Which of 9 crystals that contain hafnium has a band gap of 1.235 eV, within 0.070 eV? The band gap is calculated with PBEsol in GPAW, one candidate at a time. Before these calculations, the structures were relaxed with a different method, PBE.

The known mean atomic mass of the candidates is as follows.

| candidate | mean atomic mass (u) |
|---|---|
| HfGe2N4 (Pm) | 54.3 |
| HfSnC2 (Cm) | 80.3 |
| HfWO5 (Pmn2_1) | 63.2 |
| HfVSi (half-Heusler) | 85.8 |
| HfGeSn2O8 (Immm) | 51.4 |
| HfPtGe2 (Pmn2_1) | 129.7 |
| Ba3Hf3Al2As2 (P-4m2) | 115.1 |
| HfSnO4 (P-4m2) | 60.2 |
| BaHfO2 (R3m) | 87.0 |

Earlier work on crystals that contain hafnium shows a trend. A higher mean atomic mass mostly comes with a smaller band gap. The next candidate is chosen with this in mind.

The first candidate is HfVSi. Its band gap comes out at 0.000 eV. Too low. The next candidate should have a lower mean atomic mass. HfGeSn2O8, at 51.4 u, gives 1.170 eV. This is the crystal that was sought.